The target is a volume per atom of 20.533 Å³ for CuSe (P6_3/mmc), within 0.050 Å³, and the variable to adjust is the biaxial strain in the (0001) plane. Each run was a calculation with PET-OMat-S in UPET 0.3.1. Because the available runs cover just -1.6, -0.8, 0, +0.8 and +1.6 %, the question can only be answered to the resolution of these settings.

A first run was made at 0 %, and the result is 20.397 Å³.

It is known that stretching a crystal usually gives it more volume. As the result up to this point was too low, this pointed towards +1.6 %, which gave 20.918 Å³.

The target is bracketed by the runs at 0 % and +1.6 %, and the run at +0.8 %, in between, gives 20.657 Å³.

Although 20.533 Å³ falls between the results for the adjacent settings 0 % and +0.8 %, neither result is within the tolerance, so no suitable setting was found. The best available is +0.8 %, which gives 20.657 Å³. A linear estimate between the two places the target at about +0.42 %.

The runs are set out below in the order they were done.

\begin{tabular}{lr}
\hline
strain (\%) & volume per atom (Å³) \\
\hline
0 & 20.397 \\
1.6 & 20.918 \\
0.8 & 20.657 \\
\hline
\end{tabular}